## Solving for strain along [100] under uniaxial stress at a prescribed volume per atom of AlGa2InAs4 (P-4m2)

The strain along [100] under uniaxial stress is sought at which the volume per atom of AlGa2InAs4 (P-4m2) comes to 23.763 Å³, within 0.020 Å³. The volume per atom is calculated with GFN1-xTB in tblite. The admissible settings are -3.6, -2.4, -1.2 and 0 %, and no others.

Run 1 (0 %): 23.854 Å³. The value is too high. Given that stretching a crystal usually gives it more volume, the appropriate next setting is −1.2 %. The run with −1.2 % gives 23.759 Å³. This is within the tolerance, and the search ends.